### Finding a target density of states near the Fermi level among crystals of space group Amm2 that contain carbon

Out of 11 crystals of space group Amm2 that contain carbon, we want one whose density of states near the Fermi level comes to 0.376 states/eV per atom, with a tolerance of 0.009 states/eV per atom. The density of states near the Fermi level is computed with PBEsol in VASP, one candidate after another. The crystal structures had been relaxed with PBE before these calculations.

We already know the mean atomic mass of all candidates. Here it is:

| candidate | mean atomic mass (u) |
|---|---|
| LiBC5 | 11.1 |
| LiGe2C4 | 28.6 |
| ZrHf3As3C | 107.9 |
| Ta3CN2 | 97.1 |
| LiSi2C4 | 15.9 |
| Y2Re4SiGeC2 | 104.7 |
| Ta2WCN2 | 97.6 |
| ZrHf3P3C | 91.5 |
| ZrHf3CN3 | 85.1 |
| LiSn2C4 | 41.8 |
| LiPb2C4 | 67.1 |

Within crystals of space group Amm2 that contain carbon, earlier results link the two properties. Crystals with a higher mean atomic mass mostly have a higher density of states near the Fermi level, and we pick the next candidate with this in mind.

Our first candidate, Ta2WCN2, gives a density of states near the Fermi level of 0.144 states/eV per atom. The value is below the target, so we go to a higher mean atomic mass. ZrHf3As3C, with 107.9 u, gives 0.379 states/eV per atom. This is the one we were looking for, found after two runs.